**A target electron affinity among films that contain lanthanum**

The search covers 9 films that contain lanthanum. For each candidate, the unnamed code calculates the electron affinity with HSE06. The target is 1.244 eV, with a tolerance of 0.100 eV. The table below gives the known band gap of each candidate. The values are taken from earlier calculations.

| candidate | crystal structure | film | band gap (eV) |
|---|---|---|---|
| LaBiO4(001) | C2/c | 4.1 Å | 2.6 |
| LaZnPO(100) | P4/nmm | 12.0 Å | 1.9 |
| LaBiTeO2(100) | I4mm | 4.0 Å | 2.3 |
| La2MgHfO6(11-20) | R-3 | 8.6 Å | 5.0 |
| LaNbO4(110) | C2/c | 9.8 Å | 5.3 |
| LaTaO4(110) | Cmc2_1 | 7.6 Å | 5.4 |
| La2MgMnO6(11-20) | R-3 | 11.0 Å | 3.2 |
| LaAs2(001) | P2_1/c | 5.1 Å | 0.4 |
| La2SeNF(110) | C2/m | 11.4 Å | 3.0 |

Earlier results for films that contain lanthanum show that those with a larger band gap mostly have a smaller electron affinity. This guides the choice of candidates.

1. The first calculation is for La2MgHfO6(11-20). The electron affinity is 1.619 eV.
2. The target is lower than this result. The next choice is LaTaO4(110), whose band gap is larger, at 5.4 eV. It gives 1.273 eV.

This is the crystal the search was looking for. It was found after two runs.